The question addressed is which pressure brings the density of YAlO3 (cubic perovskite) to 5.495 g/cm³, within 0.010 g/cm³. Answers are obtained from MACE-MPA-0 calculations carried out in MACE. Calculations are available only at the following settings: 0, 2.5, 5 and 7.5 GPa.

A first calculation is made at 0 GPa and returns 5.323 g/cm³. So far the value is too low. It is known that pressure raises the density. The search therefore moves to 5 GPa, and the result is 5.456 g/cm³. A linear estimate from the last two runs places the target near 6.5 GPa. The closest setting available is 7.5 GPa, which yields 5.519 g/cm³. The settings 5 GPa and 7.5 GPa are neighbours, and the target of 5.495 g/cm³ lies between their results, but neither result is within the tolerance. The closer of the two is 7.5 GPa, with 5.519 g/cm³. A linear interpolation between them reaches the target at about 6.5 GPa.